The question here is at which biaxial strain in the (001) plane the mean nearest-neighbour distance of BN (zinc blende) reaches 1.5428 Å, within 0.0010 Å. Calculations with r2SCAN in GPAW are used to answer it. The available settings are limited to -2.4, -1.6, -0.8 and 0 %, and no runs are possible between or beyond them.

Starting at -0.8 %, the calculation gives 1.5561 Å. So far the result is too high. It is known that stretching a crystal usually moves its atoms apart, and this points to -2.4 % as the next setting. That run gives 1.5431 Å. The value falls within the tolerance of the target, which completes the search in two runs.